# Finding the biaxial strain in the (001) plane that sets the minimum direct gap of SrBiO3 (P2_1/c)

We look for the biaxial strain in the (001) plane that brings the minimum direct gap of SrBiO3 (P2_1/c) to 1.101 eV. A deviation of 0.010 eV is allowed. The method is r2SCAN, in VASP. The choice of setting is limited to 0, +1.5, +3 and +4.5 %.

The calculation at +3 % comes first. It gives 1.185 eV. The value is above the target. The direction is not yet known. A second run at 0 % gives 1.387 eV. A straight line through the last two runs reaches the target at about +4.2 %. The nearest available setting is +4.5 %. It gives 1.098 eV. This is within the tolerance. The search ends.